To determine at which share of P replaced by Si the lattice parameter a of AlGaIn2P4 (Pm) comes to 6.575 Å (within 0.007 Å), we performed a series of r2SCAN+D4 calculations with the unnamed plane-wave code. Runs can be carried out only at 0, 6.25, 12.5 and 25 %, with no intermediate settings.

A first calculation at 25 % gives a value of 6.724 Å. With the first run placed at one end of the range of settings and its result too high, all remaining candidates lie on a single side. Among them, 6.25 % comes next, and it gives 6.613 Å. The value approaches the target but does not yet reach it. Going further, to 0 %, gives 6.575 Å. With this result inside the tolerance, the search stops, having taken three runs in total.